Among 9 crystals of space group I-4, a crystal is sought with a band gap of 1.883 eV, within a tolerance of 0.200 eV. The band gap of each candidate is calculated in turn with r2SCAN, using the unnamed plane-wave code.

The mean atomic mass of each candidate, already known, is listed in the following table.

| candidate | mean atomic mass (u) |
|---|---|
| LiSiBO4 | 15.69 |
| Al5AsP4 | 33.37 |
| NbPS4 | 42.02 |
| In2CuAgS4 | 66.16 |
| CuAgHgSnSe4 | 100.83 |
| LiZnPS4 | 33.08 |
| ZrHfSiGeO8 | 41.54 |
| Ga5AsP4 | 54.74 |
| In5AsP4 | 77.29 |

For crystals of space group I-4, earlier results suggest that a higher mean atomic mass usually accompanies a smaller band gap, and the candidates are chosen with this in mind.

The search begins with In5AsP4, whose band gap is calculated to be 0.835 eV. To raise the result, the search moves to a lower mean atomic mass, selecting In2CuAgS4 (66.16 u). The value obtained is 0.440 eV. Contrary to the rule of thumb, the calculation for In2CuAgS4 moves the result away from the target, so factors other than the mean atomic mass must play a part. The search continues. Since the value falls short of the target, the next candidate should have a lower mean atomic mass. The choice falls on Ga5AsP4 (54.74 u), which gives 1.806 eV. With this value, the crystal meets the target of 1.883 eV and the search is complete after three runs.